A search among crystals that contain gallium for a specified effective electron mass

This brief records a search among 14 crystals that contain gallium for an effective electron mass of 0.29 mₑ (tolerance 0.02 mₑ). Each candidate is calculated in turn with GPAW at the PBE level. The structures used here are those obtained from an earlier relaxation with PBEsol. Previous calculations give the following minimum direct gaps for the candidates.

| candidate | structure | minimum direct gap (eV) |
|---|---|---|
| Ga2HgSe4 | I-4 | 1.06 |
| ScGaN2 | R3m | 2.41 |
| ZnGa4CdO8 | F-43m | 2.08 |
| ScAlGa4In2O12 | P1 | 2.13 |
| GaInB2N4 | I-4 | 2.94 |
| Y2Ga3InN6 | P31m | 1.29 |
| Ga2InAs2P | Imm2 | 0.39 |
| Ga2O3 | Ia-3 | 2.70 |
| AlGaIn2O6 | P-6m2 | 2.19 |
| Ga8SbAs6P | Pmm2 | 0.42 |
| ScAlGaInO6 | Cm | 3.06 |
| ScGaB2N4 | P-42m | 2.57 |
| AlGa2As2P | Cm | 1.37 |
| Sc2AlGaO6 | Cm | 2.90 |

The selection is guided by a trend seen in earlier results for crystals that contain gallium: those with a larger minimum direct gap tend to have a larger effective electron mass.

Calculation begins with Ga2InAs2P, which gives 0.04 mₑ.

Since the value falls short of the target, the next candidate has a larger minimum direct gap. This is Y2Ga3InN6 (1.29 eV), which yields 0.17 mₑ.

Drawing a straight line through the last two points gives a minimum direct gap of approximately 2.12 eV. Among the candidates not yet calculated, ScAlGa4In2O12 (2.13 eV) is nearest, and it gives 0.28 mₑ.

This is the crystal that was sought, and the search ends here.